Target: an ionisation energy of 6.6 eV, within 0.1 eV, among 15 films that contain titanium. Candidates are calculated sequentially with r2SCAN in VASP. Each candidate's mean nearest-neighbour distance has already been calculated. The values are summarised in the table below.

| candidate | crystal structure | film | mean nearest-neighbour distance (Å) |
|---|---|---|---|
| TiCoBi(110) | half-Heusler | 10.5 Å | 2.474 |
| TiO2(001) | Pnma | 4.5 Å | 1.855 |
| TiGeO4(100) | I-4m2 | 7.4 Å | 1.832 |
| ZrTiO4(001) | P2_1 | 15.4 Å | 1.977 |
| HfTiSe4(010) | P2_1/m | 7.7 Å | 2.455 |
| TiRuTe(110) | half-Heusler | 6.4 Å | 2.544 |
| ZrHfTi2O8(010) | Imm2 | 10.1 Å | 1.918 |
| LaTi2TaO8(100) | I-4m2 | 10.6 Å | 1.870 |
| HfTiO4(001) | C2/m | 19.4 Å | 1.900 |
| CaTiO3(001) | Pnma | 5.3 Å | 1.939 |
| Li2TiO3(010) | C2/c | 12.8 Å | 1.933 |
| TiSiO4(010) | Cmmm | 15.7 Å | 1.815 |
| SrCaTi2O6(100) | I-42m | 5.4 Å | 1.955 |
| TiCoSb(110) | half-Heusler | 10.4 Å | 2.440 |
| TiSbO3(11-20) | R3m | 5.6 Å | 1.909 |

Among films that contain titanium, a larger mean nearest-neighbour distance has mostly gone with a lower ionisation energy in earlier results. The search uses this to decide which candidate to try.

The search starts with CaTiO3(001). Its ionisation energy comes out at 6.2 eV.

The last result is short of the target, so the search moves to TiO2(001), which has a smaller mean nearest-neighbour distance (1.855 Å). It returns 6.7 eV.

This is the crystal the search was looking for, so it ends here.